The question here was which of the 12 crystals with the wurtzite structure reaches a band gap of 1.86 eV to within 0.10 eV. I used WC in FLEUR MaX-R8.1 and calculated the candidates one after the other. For the geometry of each crystal I used structures relaxed earlier with PBEsol.

For every candidate the mean atomic mass was known beforehand, as shown in the table.

```
candidate  mean atomic mass (u)
BeTe                         68
SiC                          20
BeO                          13
BiAs                        142
InS                          73
MgSe                         52
AgI                         117
GaN                          42
HgTe                        164
PtGe                        134
MoN                          55
AlP                          29
```

My choice was guided by a trend in earlier results for crystals with the wurtzite structure: those with a higher mean atomic mass mostly have a smaller band gap. My first calculation was for SiC, with a result of 2.16 eV. The value was too high. I therefore picked AlP, with a higher mean atomic mass of 29 u, and got 1.83 eV. I took this crystal as the answer, having made two runs.